**What pressure gives Cs3Sb (Fm-3m) the lattice parameter a we are after**

To find the pressure at which Cs3Sb (Fm-3m) has a lattice parameter a of 8.71 Å (within 0.02 Å), I did a series of PET-OMAD-S runs with UPET. I should mention that I'm limited to 0, 0.5, 1, 1.5 and 2 GPa, and runs at any other setting aren't possible.

A first calculation at 0 GPa came out at 9.02 Å. So far the value had come out too high. As pressure usually shortens the lattice parameters, the sensible next step was 0.5 GPa, and that run gave 8.91 Å.

Drawing a straight line through the last two results gives about 1.41 GPa for the target. The closest setting I could use was 1.5 GPa, and there the result was 8.71 Å. That falls within the tolerance, so no further runs were needed.